### Selecting a crystal with a prescribed mean nearest-neighbour distance from crystals that contain titanium

Among 10 crystals that contain titanium, the aim is to find one whose mean nearest-neighbour distance equals 2.487 Å to within 0.020 Å. Candidates are calculated one after another with r2SCAN+D3(BJ)-ATM in the unnamed code.

The mean atomic mass of each candidate is already known and is listed below.

```json
[
  {"candidate": "SrCaZrTiO6", "structure": "P-42c", "mean atomic mass (u)": 36.28},
  {"candidate": "ZrTiS4", "structure": "P-3m1", "mean atomic mass (u)": 44.56},
  {"candidate": "TiGeO4", "structure": "I-4m2", "mean atomic mass (u)": 30.75},
  {"candidate": "TiNb2SnS8", "structure": "P3m1", "mean atomic mass (u)": 50.74},
  {"candidate": "MgTiO3", "structure": "P4mm", "mean atomic mass (u)": 24.03},
  {"candidate": "TiCl2F2", "structure": "Cmmm", "mean atomic mass (u)": 31.35},
  {"candidate": "Ti3Br5ClF6", "structure": "C2", "mean atomic mass (u)": 46.17},
  {"candidate": "ZrTiC2", "structure": "P4/mmm", "mean atomic mass (u)": 40.78},
  {"candidate": "TiGe2", "structure": "Fddd", "mean atomic mass (u)": 64.38},
  {"candidate": "ZrTi3O8", "structure": "Cmmm", "mean atomic mass (u)": 30.23}
]
```

Earlier results for crystals that contain titanium show that those with a higher mean atomic mass mostly have a larger mean nearest-neighbour distance. This guides the choice of candidates. The calculation for MgTiO3, taken first, yields 1.872 Å. To raise the value, the next candidate is TiNb2SnS8, with a higher mean atomic mass of 50.74 u. Its result is 2.483 Å. The crystal therefore meets the requirement, and no further candidate is examined.